## Finding the biaxial strain in the (001) plane that gives Ni3Ag2Sn2 (C2/m) the wanted volume per atom

At which biaxial strain in the (001) plane does the volume per atom of Ni3Ag2Sn2 (C2/m) reach 17.370 Å³, within 0.020 Å³? We answer this with calculations using MACE-MPA-0 in MACE. One practical point before we go on: calculations can be done only at -3.6, -2.4, -1.2 and 0 %.

At 0 %, the first calculation gives 17.682 Å³.

So far the value is too high. Here some physics helps: stretching a crystal usually gives it more volume. Following that, we try −2.4 % and get 17.382 Å³.

Good, that lies within the tolerance of the target value. The search ends here.